# Searching crystals of space group I-42m for a target band gap

Among 10 crystals of space group I-42m, we seek one whose band gap is 1.228 eV, to within 0.100 eV. Runs in VASP with HSE06 give the band gap candidate by candidate. The crystal structures come from an earlier relaxation with r2SCAN.

The following list shows the mean atomic mass, known for all candidates.

| candidate | mean atomic mass (u) |
|---|---|
| Cu3BiTe4 | 113.8 |
| Cu2HgSnS4 | 71.8 |
| CdAg2SiTe4 | 108.3 |
| Al3InAs4 | 61.9 |
| InCd2AgSe4 | 95.4 |
| Zr3HfO8 | 48.3 |
| NaMg2AlTe4 | 76.1 |
| Sc2CuAgS4 | 48.7 |
| Ag3AsS4 | 65.8 |
| KLaSn2O6 | 51.1 |

The choice follows a trend seen in earlier results for crystals of space group I-42m. Those with a higher mean atomic mass mostly have a smaller band gap. The first candidate is Zr3HfO8, with a band gap of 5.827 eV. Since the value is too high, we choose Cu3BiTe4, whose mean atomic mass is higher at 113.8 u. Its result is 0.000 eV. A straight line through the last two results puts the target at a mean atomic mass of about 100.0 u. Of the remaining candidates, InCd2AgSe4 comes closest (95.4 u) and gives 1.194 eV. The value falls within the tolerance, which makes this the crystal the search looks for.